Search for the biaxial strain in the (11-20) plane that gives WSi2 (P6_222) the wanted maximum zone-centre phonon frequency without LO shift

At which biaxial strain in the (11-20) plane does the maximum zone-centre phonon frequency without LO shift of WSi2 (P6_222) reach 426.7 cm⁻¹, within 3.0 cm⁻¹? This was determined with r2SCAN calculations in VASP 6.6.1. Only the settings -2, -1, 0, +1 and +2 % were accessible in the calculations.

At 0 %, the initial value is 420.7 cm⁻¹. To see which way to move from a value that is too low, the setting is changed to +2 %, where the result is 407.3 cm⁻¹. Joining the last two runs by a straight line gives an estimate of about -0.9 %, and the closest setting that can be used, -1 %, gives 436.3 cm⁻¹. For the neighbouring settings -1 % and 0 %, the results lie on either side of 426.7 cm⁻¹, yet neither is close enough. The search therefore ends without a match. The nearest result, 420.7 cm⁻¹, belongs to 0 %, and a linear estimate puts the target at about -0.4 %.

All runs described above are listed below in the order in which they were made.

\begin{tabular}{lr}
\hline
strain (\%) & max. phonon at Γ, no LO shift (cm⁻¹) \\
\hline
0 & 420.7 \\
2 & 407.3 \\
-1 & 436.3 \\
\hline
\end{tabular}